## Selecting one of the crystals of space group R3m that contain sulfur by band gap

Which of 9 crystals of space group R3m that contain sulfur has a band gap of 2.1 eV, within 0.1 eV? I calculated the band gap with LDA in CP2K, one candidate at a time. Values of the formation energy from earlier calculations are available for all candidates. They are listed here.

| candidate | formation energy (eV/atom) |
|---|---|
| Cd5Te4S | −0.40 |
| Zn5Te4S | −0.48 |
| AgGaS2 | −0.46 |
| Hg5Te4S | −0.14 |
| MgZn3S4 | −1.05 |
| Hg5Se4S | −0.21 |
| MgZnSeS | −1.05 |
| MgAlGa3CdS8 | −0.93 |
| GaHgSeS | −0.22 |

For crystals of space group R3m that contain sulfur, earlier results indicate that a higher formation energy mostly goes with a smaller value of band gap, and I chose the candidates with this in mind. A first run for Hg5Te4S gives 0.0 eV. That is too low, so I turned next to a crystal with a lower formation energy: MgZn3S4, whose formation energy is −1.05 eV/atom. It gives 2.1 eV. I therefore take this crystal as the answer to the search, after two runs in total.